Here the task is to find, among 12 crystals that contain lead, a crystal whose maximum zone-centre phonon frequency without LO shift is 222.6 cm⁻¹, with a tolerance of 20.0 cm⁻¹. Each candidate is calculated separately with PBEsol, running VASP. I start from the bulk modulus of the candidates, which is known from earlier calculations:

```
candidate,bulk modulus (GPa)
CaPb3 (Cu3Au type),43.7
MgPbO3 (R3c),128.1
Si3PbC4 (Amm2),181.6
CdPbP2 (I-42d),57.0
Ac2ZnPb (Heusler),46.7
Ca2Pb (antifluorite),30.8
Ba2TiPbO6 (P4/mmm),147.1
SnPb4Te5 (I4/mmm),45.2
PbSnS2 (R-3m),60.1
Ge2SnPb (P-4m2),46.6
CdPbTe2 (R-3m),50.0
LiAgPbN2 (P-4m2),84.9
```

Earlier results for crystals that contain lead show that those with a higher bulk modulus mostly have a higher maximum zone-centre phonon frequency without LO shift. I use this to guide my choice. Starting with CdPbTe2, I get 112.3 cm⁻¹. Too low, then. I move to PbSnS2, whose bulk modulus is higher at 60.1 GPa, and get 227.6 cm⁻¹. This is near enough to 222.6 cm⁻¹, and I take this crystal as the one sought.